# The film height of BiSbTe2Se (single layer) as a function of biaxial strain in its plane

Using UPET with PET-OMAD-S, we search for the biaxial strain in its plane giving BiSbTe2Se (single layer) a film height of 7.21 Å, within 0.03 Å. The available settings are -3, -1.5, 0, +1.5 and +3 %, and runs are limited to these.

At 0 %, the first result is 7.10 Å. That is too low, and one run does not show which way to go, so a second run follows at -3 %. It gives 7.35 Å. Drawing a straight line through the last two points puts the target near -1.3 %. We run the closest available setting, -1.5 %, and get 7.23 Å. The target of 7.21 Å is thus met within the tolerance after three runs.